# The minimum direct gap of crystals that contain silicon: a search for a target value

Our goal is a minimum direct gap of 7.3 eV, within 0.2 eV, and the candidates are 12 crystals that contain silicon. Each is calculated separately with HSE06 using the unnamed code. The mean nearest-neighbour distance of every candidate is already known from earlier calculations, as the following table shows.

\begin{tabular}{lr}
\hline
candidate & mean nearest-neighbour distance (Å) \\
\hline
SiSnPb2O8 (Immm) & 1.91 \\
Si3P4 (P6\_3/m) & 2.23 \\
Sr6SiGeO2 (P4/mmm) & 2.73 \\
Zr2TiSiO8 (Cmm2) & 1.89 \\
Sr3SiO (Pnma) & 2.68 \\
Cu2SiS3 (Cmc2\_1) & 2.17 \\
ScSiO (R-3m) & 2.19 \\
CdSiO3 (R-3) & 1.86 \\
SiO2 (P4\_12\_12) & 1.61 \\
Cd2Si2AsP3 (C2) & 2.34 \\
In2CdSiO6 (R-3) & 1.91 \\
ZnSiO3 (R-3) & 1.81 \\
\hline
\end{tabular}

In earlier results for crystals that contain silicon, a larger mean nearest-neighbour distance has mostly been accompanied by a smaller minimum direct gap. We use this trend to decide which of the candidates to examine. The first candidate is CdSiO3, and its minimum direct gap comes out as 4.3 eV. Because the last value is too low, the next candidate should have a smaller mean nearest-neighbour distance. SiO2, at 1.61 Å, is chosen and yields 7.4 eV. Because this result meets the target of 7.3 eV within the tolerance, this crystal is the one the search was after.